The aim is to locate the biaxial strain in the (001) plane for which the volume per atom of Ti5Nb2NiSi8 (Pm) comes to 14.373 Å³ within 0.020 Å³, using PBEsol in Quantum ESPRESSO. The choice is restricted to -1, 0, +1 and +2 %, since those are the only settings at which runs can be made.

At 0 %, the first result is 14.514 Å³. The value so far is too high, and since stretching a crystal usually gives it more volume, the next setting to try is -1 %, which gives 14.385 Å³. The result is within the tolerance, which ends the search after two runs.